For TaN (WC type), the density is to be brought to 14.98 g/cm³, within 0.01 g/cm³, by choice of strain along [1-100] under uniaxial stress. Each run is a calculation with PBEsol in VASP 6.6.1. The calculations are restricted to the settings 0, +0.8, +1.6 and +2.4 %.

Starting at 0 % gives 15.19 g/cm³. With the value too high, the next setting is chosen on the side indicated by physics: stretching a crystal usually lowers its density. This gives +0.8 %, with the result 15.12 g/cm³. A straight line through the last two runs reaches the target at about +2.40 %. The nearest available setting is +2.4 %, which gives 14.98 g/cm³. The result lies within the tolerance, and the search stops here, after three runs.